The minimum direct gap of crystals of space group Pmc2_1 that contain nitrogen and the search for a target value

For a set of 16 crystals of space group Pmc2_1 that contain nitrogen, the task is to find one with a minimum direct gap of 2.173 eV, within 0.100 eV. Candidates are calculated one by one with PBEsol in VASP. The formation energy of each candidate is known from earlier calculations and is listed in the table below.

```
candidate  formation energy (eV/atom)
CaAlNO                          -2.09
ScInN2                          -0.89
SiGeSn2N4                       -0.33
B2PN                            -0.46
AlCdNO                          -1.35
ZnAlNO                          -1.57
GaAlN2                          -1.07
AlBN2                           -1.20
ScAlN2                          -1.60
YGaN2                           -1.04
Ga2PN                           -0.35
InAlN2                          -0.74
Al2PN                           -0.87
GaBPN                           -0.38
ScGaN2                          -1.14
MgAlNO                          -2.04
```

The next candidate was chosen using a trend from earlier results for crystals of space group Pmc2_1 that contain nitrogen: a higher formation energy mostly goes with a smaller minimum direct gap. The first calculation, for MgAlNO, gives 3.145 eV. The value lies above the target. The next candidate, ScAlN2, has a higher formation energy of -1.60 eV/atom and gives 2.236 eV. The result matches the target of 2.173 eV within the tolerance, so this crystal is the one sought.